Target band gap 1.96 eV, tolerance 0.06 eV, among 10 films that contain aluminium. Calculations one candidate at a time, r2SCAN in VASP 6.6.1. Known mean nearest-neighbour distance per candidate, taken from previous calculations:

```
candidate        crystal structure    film  mean nearest-neighbour distance (Å)
AlInTl2Se4(100)              I-42m   4.0 Å                                 2.68
AlGaSbAs(11-20)                R3m   6.3 Å                                 2.49
Al2PN(010)                      Cm  10.4 Å                                 1.97
AlGa4As5(010)                   Cm   4.0 Å                                 2.39
AlInO3(10-10)             P6_3/mmc   5.7 Å                                 1.89
Sc2AlN3(001)                I4/mmm  19.6 Å                                 2.07
AlGaIn4N6(010)                  Cm  15.3 Å                                 1.99
Al4PN3(11-20)                 P3m1   6.5 Å                                 1.88
AlAs(110)              zinc blende  14.1 Å                                 2.44
GaAlAs2(11-20)                 R3m   8.1 Å                                 2.43
```

Earlier results for films that contain aluminium show that a larger mean nearest-neighbour distance mostly goes with a smaller band gap. This guides the choice of the next candidate.

1. Starting with Al2PN(010), the band gap comes out as 2.88 eV.
2. The result is too high. The next candidate is AlGa4As5(010), with a larger mean nearest-neighbour distance of 2.39 Å. It gives 1.97 eV.

That matches the target within tolerance. The search ends with this crystal.